Suppose we want a crystal with a volume per atom of 11.37 Å³, give or take 0.40 Å³, among 12 crystals of space group P4/mmm. We calculate the volume per atom of the candidates one by one with PBEsol, using VASP.

To guide the search, we can use the mean atomic mass of each candidate, which is already known and given in the table.

| candidate | mean atomic mass (u) |
|---|---|
| CaPd5Se | 93.0 |
| Mn2CoPd | 68.8 |
| Zr2CN | 52.1 |
| ZrTiPb2O6 | 64.9 |
| SrHfSb6 | 124.6 |
| VCoSi2 | 41.5 |
| ZnHgTeS | 106.4 |
| HfTi2PbO6 | 57.7 |
| ReMoO6 | 47.3 |
| Co2IrMo | 101.5 |
| MgHfAl2O6 | 35.3 |
| Co2NiIrGe4 | 82.4 |

Our choice was guided by earlier results for crystals of space group P4/mmm, which show that those with a higher mean atomic mass mostly also have a larger volume per atom.

First we calculate ZrTiPb2O6, which gives 13.12 Å³. We need to bring the value down, so the next crystal should have a lower mean atomic mass. We pick Zr2CN (52.1 u) and get 12.28 Å³. A linear estimate from the last two results points to a mean atomic mass of roughly 38.2 u. Among the crystals not yet calculated, MgHfAl2O6 is nearest at 35.3 u, and we obtain 9.44 Å³. A straight line through the last two results puts the target at a mean atomic mass of about 46.7 u. Of the candidates left, ReMoO6 comes nearest, with 47.3 u, and it gives 13.48 Å³. If the result changes linearly with the mean atomic mass through the last two points, the target lies at about 41.0 u. We therefore take VCoSi2, whose mean atomic mass of 41.5 u is the closest left, and get 11.45 Å³. This crystal fulfils the target of 11.37 Å³. It is the one we were looking for, found after five runs.